Which share of Ga replaced by In brings the lattice parameter c of AlGa4AsP4 (Cm) to 9.933 Å, within 0.030 Å? PBEsol calculations in VASP 6.6.1 are made at several settings to find out. The available settings are limited to 0, 25, 50, 75 and 100 %.

The first run, at 25 %, gives 9.645 Å.

With the result too low and only one run so far, a second is made at 50 %: 9.799 Å.

A linear estimate from the last two results puts the target near 72 %. The closest setting is 75 %, which gives 9.945 Å.

This lies within the tolerance of the target, so the search ends.